### Share of Ga replaced by Al required for a given band gap of InGaZnO4 (R3m)

Problem: find the share of Ga replaced by Al at which the band gap of InGaZnO4 (R3m) reaches 1.35 eV within 0.03 eV. The band gap is calculated with PBE in Quantum ESPRESSO 7.5. The set of permitted settings is restricted to 0, 33.3, 66.7 and 100 %.

At 0 % the calculation yields 1.12 eV. An extreme setting was used first and gave a value below the target. The search is thus confined to the settings on the opposite side, of which 33.3 % is taken next. It yields 1.34 eV. The result lies within the tolerance, so the search ends here.